### Screening crystals that contain mercury by effective electron mass

The aim is to find, among 11 crystals that contain mercury, one with an effective electron mass of 0.15 mₑ, within 0.01 mₑ. Candidates are calculated one by one with LAK in VASP 6.6.1. Structures had been relaxed with PBEsol before these calculations. Known values of the band gap, from earlier calculations:

```
candidate,structure,band gap (eV)
Cd5HgTe6,P3m1,0.85
HgPbSe2,P3m1,0.79
Mg3HgTe3S,Pmm2,1.78
Zn4HgSe2S3,R3m,1.67
MgHg2S3,Pmn2_1,0.89
Mg3HgF8,C2/m,4.04
Cd3HgTe2S2,Cm,0.60
Cd5HgTeSe5,P3m1,0.31
Cd5HgSeS5,P3m1,1.17
ZnCdHgSe3,Imm2,0.90
Cd4Hg3Te6Se,Cm,0.47
```

Earlier results for crystals that contain mercury show that those with a larger band gap mostly have a larger effective electron mass. This guides the choice of candidate.

Starting with Cd5HgTe6 gives 0.08 mₑ. The last result is too low. A larger band gap points to ZnCdHgSe3 (0.90 eV), which gives 0.09 mₑ. That is too low, so the next candidate has a larger band gap: Cd5HgSeS5, at 1.17 eV. It gives 0.16 mₑ. The result lies within the tolerance, so this is the crystal being sought.